## Tuning the minimum direct gap of MgZnCdO3 (P3m1) by thickness of a film with (11-20) faces

The question is which thickness of a film with (11-20) faces gives MgZnCdO3 (P3m1) a minimum direct gap of 0.756 eV, allowing 0.020 eV. It is settled by PBEsol calculations in SIESTA. Of all possible settings, only 4.6, 6.2, 7.7 and 9.3 Å are covered by calculations.

Starting at 7.7 Å yields 1.032 eV. Too high, and with only one point the trend is unknown. A run at 9.3 Å gives 0.747 eV. With that, the result lies within the tolerance, and the search stops after two runs.